**Finding the strain along [1-100] under uniaxial stress that gives WMoSe2S2 (P-6m2) a chosen volume per atom**

The goal here is to find the strain along [1-100] under uniaxial stress at which WMoSe2S2 (P-6m2) has a volume per atom of 19.231 Å³, within 0.009 Å³. We answer this with rev-vdW-DF2, using VASP 6.6.1. The set of allowed settings is limited to -0.5, 0, +0.5 and +1 %.

We start at +1 %. This gives 19.294 Å³.

To correct a value that is too high, we use the fact that stretching a crystal usually gives it more volume. This leads to +0.5 %, and the run gives 19.233 Å³.

Since this is close enough to 19.231 Å³, the search is complete.